The task in this entry is to find the share of Sc replaced by Mg at which the volume per atom of ScAg (CsCl type) comes to 19.23 Å³, with a tolerance of 0.08 Å³. I use PBE in SIESTA 5.4.2. I can only run calculations at the following settings: 0, 25, 50, 75 and 100 %.

I start at 0 % and obtain 20.23 Å³. I began at an extreme setting, and the value came out too high. That leaves the settings on a single side, and of these I take 25 % next. The result is 19.92 Å³. From the last two runs, a straight line points to about 81 %. At 75 %, the nearest available setting, the result is 19.25 Å³. This is within the tolerance, so I stop here.